Finding the share of Ni replaced by Co that gives Ni (fcc) a chosen net spin moment per atom

For Ni (fcc), what share of Ni replaced by Co gives a net spin moment per atom of 1.09 μB within 0.07 μB? Calculations with MS0, done in VASP 6.6.1, will tell us. Before these calculations, the structures had been relaxed with another method, PBEsol. The available settings are 0, 12.5, 50, 87.5 and 100 %. Any answer therefore has to be one of these values.

To start, we try 12.5 %, which gives 0.87 μB. We are below the target. To learn which way to go, we need a second run, and at 87.5 % it gives 1.63 μB. The last two runs define a straight line, and it meets the target at about 34 %. Since 50 % is the nearest setting we can use, we run there and find 1.23 μB. Here the search stops without success. Settings 12.5 % and 50 % sit next to each other, and their results fall on either side of 1.09 μB, but neither is close enough. The nearer one is 50 %, which gave 1.23 μB. Drawing a straight line between the two results puts the target at roughly 35 %.